Locating a desired effective electron mass among crystals of space group P3m1

The aim was to identify which of 15 crystals of space group P3m1 had an effective electron mass of 0.312 mₑ within 0.010 mₑ. Candidates were calculated one after the other with PBEsol in VASP.

Earlier calculations had provided the minimum direct gap for every candidate, as summarised in the following table.

\begin{tabular}{lr}
\hline
candidate & minimum direct gap (eV) \\
\hline
ZnCd2S3 & 1.14 \\
HgPb2S3 & 0.43 \\
YAlAs2 & 1.33 \\
ZnSiN2 & 0.72 \\
Al6AsP5 & 2.12 \\
YAgSe2 & 1.52 \\
AlInB2N4 & 0.88 \\
MgZnAsI & 0.38 \\
Sc3Al2GaN6 & 2.59 \\
Al4AsP3 & 1.93 \\
YAlGa2N4 & 2.04 \\
CaZn2Cd3S6 & 1.38 \\
Sc5In3N8 & 0.90 \\
Si2SnCO8 & 2.67 \\
ScAlO3 & 3.51 \\
\hline
\end{tabular}

For crystals of space group P3m1, earlier results indicated that the effective electron mass was mostly larger when the minimum direct gap was larger. The choice of candidates followed this trend.

1. The calculation for ZnCd2S3, the first candidate, yielded 0.129 mₑ.
2. The result fell short of the target, so a candidate with a larger minimum direct gap was calculated next. For YAlGa2N4, with 2.04 eV, the result was 0.221 mₑ.
3. A linear estimate from the last two results indicated a minimum direct gap of about 2.93 eV. The nearest remaining candidate, Si2SnCO8 (2.67 eV), yielded 0.803 mₑ.
4. The last two results, joined by a straight line, pointed to a minimum direct gap of about 2.14 eV. Among those left, Al6AsP5 was closest at 2.12 eV, and it gave 0.317 mₑ.

The search among crystals ended here, as this candidate matched the target within the tolerance.